Which of 13 sheets that contain selenium has an electron affinity of 4.162 eV, within 0.050 eV? I calculate the electron affinity with rVV10 in the unnamed code, one candidate at a time. The table below lists the band gap of each candidate, taken from earlier calculations.

| candidate | form | band gap (eV) |
|---|---|---|
| WMoSe4 | 2 layers | 1.127 |
| InSe | 3 layers | 0.520 |
| Sb2Se3 | 2 layers | 0.719 |
| Sc2TeSe2 | 2 layers | 1.023 |
| BiSe2 | single layer | 1.057 |
| GaSe | 2 layers | 1.070 |
| PbAs2Te2Se2 | 2 layers | 0.420 |
| HfIn2Se3 | single layer | 0.511 |
| GeSnSb4Se8 | single layer | 0.414 |
| PbSeO3 | 3 layers | 2.816 |
| Al2Se5 | 2 layers | 1.280 |
| ZrSeS | single layer | 0.811 |
| MoSe2 | single layer | 1.397 |

To pick candidates, I rely on what earlier results show for sheets that contain selenium: those with a larger band gap mostly have a smaller electron affinity.

1. For PbAs2Te2Se2, the first candidate, I get an electron affinity of 4.686 eV.
2. The result is above the target. I therefore choose Sc2TeSe2, with a larger band gap of 1.023 eV, and get 4.737 eV.
3. This does not follow the rule of thumb: the result for Sc2TeSe2 is further from the target. So band gap is not everything, and the search goes on. Since the value is too high, I move to MoSe2, whose band gap is larger at 1.397 eV. The result is 4.058 eV.
4. From a linear estimate through the last two results, I expect the target near a band gap of 1.340 eV. The closest remaining candidate is Al2Se5, at 1.280 eV. It yields 4.171 eV.

So this crystal is the one I wanted, and I stop here.